We want the band gap of ScInN2 (P3m1) at 0.83 eV, within 0.01 eV. Calculations with PBEsol in VASP tell us which strain along [0001] under uniaxial stress achieves this. Runs are available at -3.6, -2.4, -1.2 and 0 % and at no other setting, so the answer must be one of these.

At 0 %, our first run yields 0.87 eV.

Our first choice is the setting at one end of the range, and the result is too high. Only one side is left to search. We continue with −2.4 %, which gives 0.77 eV.

A straight line through the last two runs reaches the target at about −1.0 %. The nearest available setting is −1.2 %, which gives 0.82 eV.

The result matches 0.83 eV within the tolerance, which ends the search.